The goal is a mean nearest-neighbour distance of 2.596 Å for GaSb (zinc blende), within 0.002 Å. We vary the pressure and calculate with r2SCAN+D4 in VASP. Calculations are available only at 0, 1, 2, 3 and 4 GPa.

A first run at 1 GPa yields 2.630 Å.
So far the value is too high. The next setting is 3 GPa, chosen because pressure usually brings the atoms closer together. It gives 2.603 Å.
The change was in the right direction but too small. We go further, to 4 GPa, and obtain 2.591 Å.
Between the neighbouring settings 3 GPa and 4 GPa, the result passes through the target of 2.596 Å. Neither setting is within the tolerance. The nearest result is 2.591 Å at 4 GPa. By linear interpolation, the target would be reached at about 3.6 GPa.